**Finding the biaxial strain in the (0001) plane at which Si4SnC5 (R3m) reaches a target band gap**

Target: a band gap of 2.10 eV for Si4SnC5 (R3m), with a tolerance of 0.01 eV. We vary the biaxial strain in the (0001) plane and calculate each case with GFN1-xTB in tblite. Any run has to use one of 0, +1.5, +3 and +4.5 %. Settings in between are not available.

The first run, at +3 %, gives 2.18 eV. Too high, and with a single point the direction is unclear. A second run at 0 % gives 1.97 eV.

Drawing a line through the last two points puts the target near +1.9 %. We take +1.5 %, the closest option, and get 2.10 eV. That is within the tolerance, so the search stops here.